Target volume per atom for PbS (rock salt): search over share of Pb replaced by Sr

The aim is to find the share of Pb replaced by Sr at which the volume per atom of PbS (rock salt) reaches 25.541 Å³, within 0.030 Å³. This is determined by calculations with LDA in SIESTA 5.4.2. Calculations are available only at the following settings: 0, 25, 50, 75 and 100 %.

At 50 %, the first run yields 25.680 Å³. This is above the target, and a single run does not show which way to go, so a second run is made at 75 %. It gives 25.834 Å³. The linear estimate from the last two runs is about 27 %. The run is made at 25 %, the nearest available setting, and gives 25.544 Å³. The result agrees with the target of 25.541 Å³ within the tolerance, so no further runs were made.

For reference, the runs are tabulated below in the order in which they were made.

| share replaced (%) | volume per atom (Å³) |
|---|---|
| 50 | 25.680 |
| 75 | 25.834 |
| 25 | 25.544 |